The aim is to find the biaxial strain in the plane normal to [001] that brings the shortest interatomic distance of LuN (CsCl type) to 2.48 Å, with a tolerance of 0.01 Å. Runs were done with PBEsol in the unnamed code. Apart from -4.87, -1.48, 0 and +0.9 %, no settings are accessible to the runs.

The initial run was done at 0 % and yields 2.51 Å.

The value so far is too high. Since stretching a crystal usually moves its atoms apart, the next run uses -4.87 %, which gives 2.43 Å.

From a straight line through the two most recent results, the target should be met near -1.83 %. The run was made at -1.48 %, the nearest possible setting, giving 2.48 Å.

The result is close enough to the target of 2.48 Å, and three runs were needed in total.